For CaMgF4 (Cmc2_1) I wanted the pressure at which the volume per atom reaches 10.90 Å³, within 0.10 Å³. I searched for it with PBE calculations in VASP. The available settings are 0, 4, 8 and 16 GPa. No runs are possible between or beyond these values.

The search began at 4 GPa, with a result of 12.25 Å³. The current value is too high. Pressure lowers the volume per atom, so I chose 16 GPa as the next setting. It gave 10.89 Å³. Since this lies within the tolerance, no further runs were needed. The search took two runs in total. Between the runs, an interpolation puts the exact value of 10.90 Å³ at about 15.91 GPa.